Using rigid-ion Morse in LAMMPS 22 Jul 2025, we look for the share of Sn replaced by Ge that brings the lattice parameter a of SnO2 (rutile) to 4.6717 Å, with a tolerance of 0.0200 Å. The available settings are limited to 0, 25, 50, 75 and 100 %.

The first calculation is done at 75 %. It comes out at 4.5124 Å. That is too low, and a single run doesn't tell us which way to go, so a second run is made at 100 %. It gives 4.4263 Å. Drawing a straight line through the last two results, we expect the target near 29 %. We take the closest available setting, 25 %, and get 4.6806 Å. This is close enough to the target, and no further runs are needed.